Screening crystals of space group Cm that contain sulfur for a target minimum direct gap

The task is to find, among 12 crystals of space group Cm that contain sulfur, a crystal whose minimum direct gap is 1.5 eV within 0.1 eV. Each candidate is calculated in turn with PBE, using Quantum ESPRESSO.

For each candidate the volume per atom has been calculated before, and the values are listed in the table.

\begin{tabular}{lr}
\hline
candidate & volume per atom (Å³) \\
\hline
CdPbS2 & 23.8 \\
SiGe2SnS5 & 22.4 \\
CuAg2TeS3Cl & 24.0 \\
Zn3Te2S & 26.2 \\
CsLiH4SO5 & 13.3 \\
CdSiGe2S5 & 20.8 \\
Cd2SeS & 28.0 \\
ZnCd2Se2S & 26.3 \\
CaSiGe2S5 & 21.7 \\
Li2AsPS6 & 22.5 \\
ZnPb4Te3S2 & 32.7 \\
Cd6Te3Se2S & 32.3 \\
\hline
\end{tabular}

Previous results for crystals of space group Cm that contain sulfur suggest that a larger volume per atom generally accompanies a smaller minimum direct gap. The choice of candidate is guided by this.

Take Li2AsPS6 first. Its calculated minimum direct gap is 1.7 eV.

That is too high, so we turn to a crystal with a larger volume per atom: CuAg2TeS3Cl, whose volume per atom is 24.0 Å³. It gives 1.0 eV.

Too low, so a smaller volume per atom is wanted. We take CdPbS2 (23.8 Å³), which yields 1.4 eV.

So this is the crystal we were seeking, and no further candidates need be examined.